Selecting from crystals of three elements by estimated Vickers hardness

The aim is to find, among 12 crystals of three elements, a crystal whose estimated Vickers hardness is 6.1 GPa to within 0.2 GPa. The estimated Vickers hardness was computed with MACE-MPA-0 in MACE 0.3.16, one candidate at a time. The following table lists the bulk modulus of each candidate, taken from earlier calculations.

```
candidate,structure,bulk modulus (GPa)
In3AsP2,P3m1,63.0
In4As3N,P-43m,60.1
Ga3As2P,P3m1,71.5
Al3InSb4,Pmm2,48.6
Al6Sb5As,Cm,54.8
Si5Ge3Sn2,R3m,70.6
Al5As2P3,R3m,90.6
Si5Sn2C,Cmm2,65.8
Al4AsP3,I-42m,94.6
Al4GaP5,I-4m2,92.5
Si4GeC5,I-4,206.3
AlIn3N4,P-43m,133.2
```

Earlier results for crystals of three elements show that those with a higher bulk modulus mostly have a higher estimated Vickers hardness. We use this to guide the choice of candidates.

We started with Si5Sn2C, which gives 3.6 GPa. The value lies below the target. A crystal with a higher bulk modulus is therefore next: Al5As2P3, whose bulk modulus is 90.6 GPa. It gives 6.1 GPa. With this result, the crystal is identified after two runs.